This memo reports a search for the biaxial strain in the (100) plane at which Cs2SnI3Br3 (Fmm2) has an in-plane stress of 0.21 GPa, to within 0.03 GPa. All runs use PBE in the unnamed code. Runs are available only at -2.4, -1.2, +1.2 and +2.4 %.

Starting at -1.2 % yields -0.13 GPa. At this stage the value is too low. Given that more stretching needs more tensile stress, +1.2 % is the setting to try. It returns 0.11 GPa. The next setting comes from a straight line through the last two runs, which hits the target at roughly +2.2 %. Nearest available is +2.4 %, with 0.21 GPa. Since this is within tolerance, the search ends after three runs.

For reference, the runs are tabulated here in the sequence in which they were carried out.

```
strain (%),in-plane stress (GPa)
-1.2,-0.13
1.2,0.11
2.4,0.21
```